For MgAl2C2 (P-3m1), the aim is a volume per atom of 11.830 Å³ within 0.030 Å³, reached by varying the biaxial strain in the (0001) plane. The runs use PBEsol in Quantum ESPRESSO. Runs can be carried out at -1.2, 0, +1.2 and +2.4 %, and at no other setting.

A first calculation at 0 % yields 11.387 Å³.
The value obtained so far is too low. Since stretching a crystal usually gives it more volume, the next run uses +2.4 %, which gives 11.822 Å³.
The result therefore matches the target of 11.830 Å³ within the tolerance, and no further runs are needed.